The runs below search 9 crystals that contain strontium for one with a volume per atom of 39.7 Å³, within 0.5 Å³. Candidates are taken in turn, and each is calculated with LDA in VASP 6.6.1. The table below gives the mean atomic mass of each candidate, which was already known before the search began.

<table>
<tr><th>candidate</th><th>mean atomic mass (u)</th></tr>
<tr><td>Sr2HfPbO6 (Amm2)</td><td>66</td></tr>
<tr><td>SrLa (CsCl type)</td><td>113</td></tr>
<tr><td>SrO (zinc blende)</td><td>52</td></tr>
<tr><td>SrAg2Sn2 (I4/mmm)</td><td>108</td></tr>
<tr><td>Sr2ZrSnS2O4 (I4/m)</td><td>51</td></tr>
<tr><td>SrMgNb2O6 (P4/mmm)</td><td>39</td></tr>
<tr><td>Sr3Fe2O6 (I4/mmm)</td><td>43</td></tr>
<tr><td>Sr2ZrNbS2O4 (I4/m)</td><td>49</td></tr>
<tr><td>Sr4Ti2NbSnO12 (I4/mmm)</td><td>42</td></tr>
</table>

For crystals that contain strontium, earlier results show that the mean atomic mass and the volume per atom mostly rise together, with a higher mean atomic mass usually meaning a larger volume per atom. This pattern guided which candidates were tried.

Calculating SrO first yields a volume per atom of 20.7 Å³. The value falls short, so SrAg2Sn2 is calculated next, as its mean atomic mass of 108 u is higher. This gives 24.0 Å³. Since the value lies below the target, the search moves to a higher mean atomic mass and takes SrLa (113 u), which yields 39.7 Å³. This crystal is the one that was looked for, and the search stopped here.